Calculations with PBE in VASP 6.6.1 serve to determine the biaxial strain in the (0001) plane at which CdHgTeS (R3m) reaches a density of 6.36 g/cm³, within 0.02 g/cm³. Calculations can be carried out only at the following settings: -3, -1.5, 0, +1.5 and +3 %.

A first run at 0 % yields 6.23 g/cm³. So far the result is too low, and stretching a crystal usually lowers its density. This points to -1.5 % as the next setting, which yields 6.35 g/cm³. That result lies within the tolerance, so the search stops here after two runs.